Picking a crystal by its Fermi velocity from elemental crystals

Here we have 11 elemental crystals, and we look for one with a Fermi velocity of 13.55 ×10⁵ m/s, within 0.50 ×10⁵ m/s. The Fermi velocity is calculated for one candidate at a time with r2SCAN+rVV10 in VASP. Here is the volume per atom for each candidate, as found in earlier calculations:

<table>
<tr><th>candidate</th><th>structure</th><th>volume per atom (Å³)</th></tr>
<tr><td>Co</td><td>fcc</td><td>10.7</td></tr>
<tr><td>In</td><td>I4/mmm</td><td>25.8</td></tr>
<tr><td>In</td><td>I4_1/amd</td><td>26.8</td></tr>
<tr><td>Cr</td><td>bcc</td><td>11.1</td></tr>
<tr><td>Te</td><td>Pmc2_1</td><td>32.7</td></tr>
<tr><td>Mg</td><td>hcp</td><td>22.3</td></tr>
<tr><td>Fe</td><td>hcp</td><td>9.8</td></tr>
<tr><td>Ti</td><td>fcc</td><td>17.2</td></tr>
<tr><td>Os</td><td>hcp</td><td>14.0</td></tr>
<tr><td>Te</td><td>Pm-3m</td><td>32.0</td></tr>
<tr><td>Ge</td><td>R-3m</td><td>22.9</td></tr>
</table>

We can use a trend seen in earlier results for elemental crystals. Those with a larger volume per atom mostly have a higher Fermi velocity, which tells us where to look.

1. For Ti, the first one we try, the Fermi velocity is 3.52 ×10⁵ m/s.
2. We are below the target, which points to a larger volume per atom. The next candidate is Te (Pm-3m), with a volume per atom of 32.0 Å³, and it gives 15.83 ×10⁵ m/s.
3. A linear estimate based on the last two results points to a volume per atom of about 29.3 Å³. We pick In (I4_1/amd), whose volume per atom of 26.8 Å³ is nearest among the remaining crystals, and get 13.56 ×10⁵ m/s.

So this is the crystal we were looking for, and the search stops here after three runs.